### Finding the volume per atom that gives Mn (Pm-3m) a chosen pressure

For Mn (Pm-3m), the pressure should reach −8.5 GPa, give or take 2.0 GPa. The setting varied is the volume per atom, and each run uses PBEsol in VASP. Runs are available only at the following settings: 10.524, 10.982, 11.42, 11.896 and 12.812 Å³.

A first run at 10.982 Å³ yields 11.0 GPa. The value so far is too high. Since a smaller volume means a higher pressure, the next setting to try is 11.896 Å³, and it gives −8.2 GPa. That is within the tolerance, so the search ends here.